The task was to determine the strain along [110] under uniaxial stress that brings the density of ZrHfCo4Si4 (P4/mmm) to 7.71 g/cm³ within 0.01 g/cm³. I used PBEsol in VASP for this. As it stands, we can compute results at 0, +1.2, +2.4 and +3.6 % and at no other settings.

The first run, at 0 %, gave 7.86 g/cm³. It is known that stretching a crystal usually lowers its density. As the value was too high, the next run used +2.4 %, and the result was 7.76 g/cm³. Drawing a straight line through the last two results, one arrives at about +3.6 %. The closest setting available is +3.6 %, and it gave 7.72 g/cm³. With this result the target is met within the tolerance, after three runs.

Below is a table of all the runs mentioned, kept in their original order.

| strain (%) | density (g/cm³) |
|---|---|
| 0 | 7.86 |
| 2.4 | 7.76 |
| 3.6 | 7.72 |